The question is at which share of Sn replaced by Si the lattice parameter c of Ge5Sn3 (Amm2) reaches 12.23 Å, within 0.05 Å. I answered it with PET-OMat-S calculations in UPET 0.3.1. For reference, the setup only allows runs at 0, 33.3, 50, 83.3 and 100 %.

Starting at 83.3 %, the result is 11.42 Å. That's too low, and from one run there's no telling which way to go, so the second run is at 100 %. It gives 11.26 Å.

That moved the wrong way, so the next run is on the other side, at 50 %. It gives 11.75 Å. A straight-line fit to the last two runs points to about 1 %. The nearest setting is 0 %, with a result of 12.22 Å. That sits within the tolerance of the target, so no further runs are needed. Total: four runs.

Here are all the runs described above, in the order I ran them:

```
share replaced (%),c (Å)
83.3,11.42
100,11.26
50,11.75
0,12.22
```